The biaxial strain in the (010) plane that gives MnFeNiPt (Pmmm) a chosen density of states near the Fermi level

The target is a density of states near the Fermi level of 1.258 states/eV per atom for MnFeNiPt (Pmmm), within 0.008 states/eV per atom. The setting to vary is biaxial strain in the (010) plane. Each run uses PBEsol in GPAW. The settings at which a calculation may be performed are restricted to -1.5, 0, +1.5 and +3 %.

A first calculation at 0 % gives 1.131 states/eV per atom. The value is too low. With one run, the direction is open. A second run at +3 % yields 1.253 states/eV per atom. The target is met within the tolerance. That ends the search after two runs.